This experiment determines, with r2SCAN in the unnamed code, the pressure at which LaCu2 (P6/mmm) has a volume per atom within 0.10 Å³ of 20.67 Å³. Calculations can be carried out at the following settings only: 0, 2.5, 5, 7.5 and 10 GPa.

At 5 GPa the first result is 19.32 Å³.

At this stage the result is too low, and pressure lowers the volume per atom. Setting 0 GPa is therefore run next. It gives 20.62 Å³.

The result agrees with the target of 20.67 Å³ to within the tolerance, so the search is complete after two runs.